Finding the biaxial strain in the (0001) plane that gives MoSeS (P-3m1) a desired band gap

The aim here is to find the biaxial strain in the (0001) plane at which MoSeS (P-3m1) has a band gap of 1.188 eV to within 0.007 eV. We address this with HSE06@PBE in GPAW 26.7.0. Before the calculations reported here, each structure was relaxed with PBE+D3(BJ). Runs are available at -4.5, -3, -1.5 and 0 % and at no other settings.

At −1.5 %, the starting point, the result is 1.076 eV.

The value lies below the target. With only one point we cannot tell the direction, so we tried −3 % next and obtained 1.122 eV.

From a straight line through the last pair of results, the target should be reached near −5.2 %. The nearest setting available to us is −4.5 %, and it yields 1.186 eV.

That result lies within the tolerance, and no further runs were needed. The search took three runs in total.